# Finding the pressure at which HfZn2SnN4 (Pc) attains a chosen lattice parameter a

Using PBE in the unnamed code, I searched for the pressure at which the calculated lattice parameter a of HfZn2SnN4 (Pc) equals 5.43 Å to within 0.01 Å. Calculations can be carried out only at the following settings: 0, 4, 8 and 16 GPa.

My first run used 8 GPa and gave a value of 5.39 Å. It is known that pressure usually shortens the lattice parameters. As my value so far was too low, I moved to 4 GPa, where the calculation gave 5.44 Å. This is close enough to 5.43 Å to fall within the tolerance, so no further runs were needed. Between the computed settings, 5.43 Å would be reached exactly at approximately 4.80 GPa.